Adjusting shear strain between [100] and [001] to set the mean nearest-neighbour distance of MnPt (P4/mmm)

The aim is to find the shear strain between [100] and [001] at which the mean nearest-neighbour distance of MnPt (P4/mmm) equals 2.693 Å to within 0.002 Å. Calculations were performed with PBE in GPAW 26.7.0. Calculations are available only at 0, +1.5, +3 and +4.5 %.

Starting at 0 %, the calculation gives 2.721 Å. A value that is too high at the very end of the range leaves only the settings on one side to be tried, and the search accordingly moved to +3 %, where the result was 2.693 Å. This is within the tolerance, and the search ends after two runs.